This search covers 11 crystals that contain magnesium. The target is a density of 2.7 g/cm³, within 0.1 g/cm³. PBE calculations in VASP 6.6.1 are run for one candidate at a time.

The table below lists the mean atomic mass of each candidate, which is already known.

```
candidate	mean atomic mass (u)
Mg3Si2N (P4/mmm)	24
Mg4CdS3 (Im-3m)	38
Mg2Si3N (P-3m1)	24
MgGeSe3 (R-3c)	67
Mg2Br3 (P1)	58
Mg2CdO3 (C2/m)	35
Mg2AlCoC6N6 (Fm-3m)	18
Mg4Se (I4/mmm)	35
Mg2CdS3 (Cmc2_1)	43
Mg3Te (P1)	50
MgB2 (P-1)	15
```

Among crystals that contain magnesium, a higher mean atomic mass mostly goes with a higher density. The search uses this rule to choose the next candidate. The search begins with MgGeSe3, which gives a density of 4.7 g/cm³. The target is lower than this result. A candidate with a lower mean atomic mass is therefore chosen. Mg2CdO3, at 35 u, gives 5.3 g/cm³. The result for Mg2CdO3 runs against the rule. Clearly mean atomic mass is not the only factor. Since the result is above the target, we pick a crystal with a lower mean atomic mass, namely Mg2AlCoC6N6 (18 u). It gives 1.9 g/cm³. The target is higher than this result. A candidate with a higher mean atomic mass is therefore chosen. Mg3Si2N, at 24 u, gives 2.7 g/cm³. This crystal meets the requirement. The search ends after four runs.